We look among 13 films with (11-20) faces for one with an ionisation energy of 6.42 eV, within 0.09 eV. The ionisation energy is calculated with HSE06@PBE in GPAW, one candidate after another. The geometries entering these calculations come from an earlier relaxation with LDA.

As a starting point, earlier calculations supply the band gap of each candidate, summarised below.

| candidate | crystal structure | film | band gap (eV) |
|---|---|---|---|
| CsICl2(11-20) | R-3m | 15.0 Å | 3.2 |
| Zn2TeSe(11-20) | P3m1 | 8.2 Å | 2.9 |
| MgZnO2(11-20) | R-3m | 5.9 Å | 2.8 |
| Li2ZrMoO6(11-20) | R-3 | 5.1 Å | 5.3 |
| AlGa2Sb3(11-20) | P3m1 | 8.6 Å | 1.1 |
| MgSnTeS(11-20) | R3m | 18.3 Å | 0.8 |
| HfSiC2(11-20) | P3m1 | 8.3 Å | 2.0 |
| AlGa2P3(11-20) | P3m1 | 5.7 Å | 1.1 |
| BaCa2Sb2(11-20) | P-3m1 | 7.6 Å | 1.5 |
| In3AsP2(11-20) | P3m1 | 6.2 Å | 1.0 |
| Ga2AsP(11-20) | R3m | 5.8 Å | 0.8 |
| GaP(11-20) | wurtzite | 7.6 Å | 2.4 |
| ZnTe(11-20) | wurtzite | 4.2 Å | 3.5 |

For films with (11-20) faces, earlier results indicate that the ionisation energy is mostly higher where the band gap is larger. The choice of candidates follows this trend.

We begin with MgZnO2(11-20), whose ionisation energy comes out at 6.21 eV. We are below the target, so a crystal with a larger band gap comes next. For CsICl2(11-20), with 3.2 eV, the value is 6.39 eV. The result agrees with the target within the tolerance, so the search ends with this crystal.